The volume per atom of BP (zinc blende) is to be brought to 11.76 Å³, within 0.02 Å³, by adjusting the strain along [111] under uniaxial stress. All runs use GFN1-xTB in tblite. The admissible settings are limited to -3, -2, -1 and 0 %.

A first calculation is made at -2 %, with the result 11.79 Å³. At this stage the result is too high. It is known that stretching a crystal usually gives it more volume. The search therefore moves to -3 %, where the value is 11.71 Å³. Between -3 % and -2 %, two neighbouring settings, the result passes through the target of 11.76 Å³. Neither setting, however, gives a value within the tolerance, so the search finds no match. The nearest value is 11.79 Å³, obtained with -2 %. Interpolating linearly gives an estimate of about -2.4 % for the target.